**Finding a crystal of chosen Debye temperature among crystals that contain mercury**

This brief searches 14 crystals that contain mercury for a Debye temperature of 219 K within 4 K. Candidates are calculated one by one with PET-OMat-S+D3(BJ) in UPET. Earlier calculations give the following volume per atom for each candidate.

```
candidate            volume per atom (Å³)
Hg2TeSe (R3m)                        32.3
ZnCd4HgSe5S (P1)                     27.2
HgS (zinc blende)                    25.9
ZnHgS2 (P3m1)                        22.5
Zn3HgSe4 (P3m1)                      24.3
HgCdSe2 (R3m)                        29.1
CdHg2S3 (Cmc2_1)                     25.7
Mg3Zn3Hg2Se4S4 (P1)                  23.6
Zn3HgTe4 (P3m1)                      29.9
HgCdSe2 (P3m1)                       29.2
Hg3TeSeS (P3m1)                      30.1
TlAgHg2Te4 (I-42m)                   35.0
KHgSb (P6_3/mmc)                     33.7
Zn3HgS4 (P3m1)                       20.9
```

In crystals that contain mercury, as earlier results show, a lower Debye temperature mostly accompanies a larger volume per atom. The search uses this as a guide.

Candidate one is HgCdSe2 (P3m1): 153 K. The last result is too low, so a crystal with a smaller volume per atom comes next: ZnHgS2, at 22.5 Å³. It gives 221 K. The search ends with this crystal, which meets the target after two runs.